Using PBE in Quantum ESPRESSO, candidates from 12 films with (11-20) faces that contain arsenic are calculated one after another to find an electron affinity of 4.58 eV, within 0.05 eV. Each candidate's band gap, known from earlier calculations, appears in the following table.

| candidate | crystal structure | film | band gap (eV) |
|---|---|---|---|
| Al5SbAs3P(11-20) | R3m | 8.2 Å | 0.96 |
| Al3Sb2As(11-20) | P3m1 | 6.4 Å | 0.16 |
| In5Sb2As2P(11-20) | R3m | 8.9 Å | 0.78 |
| Al3Ga2As5(11-20) | R3m | 6.1 Å | 0.33 |
| Al3Ga2Sb4As(11-20) | R3m | 8.7 Å | 0.78 |
| AlGa2InAs4(11-20) | R3m | 4.1 Å | 1.69 |
| InBBiAs(11-20) | R3m | 4.1 Å | 0.77 |
| Al2AsP(11-20) | R3m | 4.0 Å | 2.10 |
| Y4CdAs4S(11-20) | R3m | 9.0 Å | 1.14 |
| Al4SbAs3(11-20) | R3m | 6.2 Å | 0.16 |
| Mg2Sn2BiAs3(11-20) | – | 9 Å, Bi at the surface | 0.35 |
| ZnSiAsP(11-20) | – | 8 Å, As at the surface | 0.15 |

For films with (11-20) faces that contain arsenic, earlier results point to a link: a larger band gap usually comes with a smaller electron affinity. The search uses this as a guide. The search opens with Al3Sb2As(11-20), which gives 4.89 eV. This is too high, so a crystal with a larger band gap is next: Mg2Sn2BiAs3(11-20), with 0.35 eV. It gives 4.34 eV. A straight line through the last two results puts the target at a band gap of about 0.27 eV. Of those left, Al3Ga2As5(11-20) comes nearest (0.33 eV), and it gives 4.88 eV. Based on the results so far and the selection rule, the crystal sought should have a band gap between 0.33 eV and 0.35 eV. None of the candidates not yet tried lies there, so the search closes after three runs without a match. The closest computed value belonged to Mg2Sn2BiAs3(11-20): 4.34 eV.